Suppose we need a crystal with an elastic constant C11 of 218.3 GPa, within 20.0 GPa, from a set of 14 crystals that contain tantalum. Calculations with PBEsol in the unnamed plane-wave code are done for one candidate after another. The following table gives the volume per atom of the candidates, as found in earlier calculations.

```
candidate	structure	volume per atom (Å³)
TaNb2CN2	P-6m2	10.84
Ta2Al5Ru	P4/mmm	15.41
TaCo3	Cu3Au type	11.56
TaW3	P4_2/mmc	16.36
ZrHf2TaN4	I-4m2	11.24
Ta2Ag	CdI2 type	17.53
Ta2WN3	P-62m	11.06
Rb2KTa3O9	P3m1	12.93
TiTaN2	P-3m1	10.13
TiTaRu2	Heusler	14.82
Ta2RuW	P4/mmm	16.01
TaW2Mo	P4/mmm	16.00
TiTaCN	P-6m2	10.52
TaMo2N3	P-62m	10.15
```

Since earlier results for crystals that contain tantalum show that a larger volume per atom mostly goes with a lower elastic constant C11, this trend serves as a guide in the search.

1. The search opens with TaCo3, whose elastic constant C11 is 415.4 GPa.
2. This is too high, so we turn to a crystal with a larger volume per atom: Ta2Al5Ru, with 15.41 Å³. It gives 228.6 GPa.

This is the crystal that was sought, so the search ends here.